This section determines the biaxial strain in the (001) plane for which Si2GeC (Pmn2_1) has a volume per atom of 14.81 Å³, with a tolerance of 0.02 Å³. The calculations were done with VASP at the TPSS level. Only the settings -0.75, 0, +0.75 and +1.5 % can be run.

A first calculation at 0 % yields 14.95 Å³. Given that the present value is too high and that stretching a crystal usually gives it more volume, the appropriate next setting is -0.75 %. It gives 14.82 Å³. The result is within the tolerance, so no further runs are needed. Total: two runs.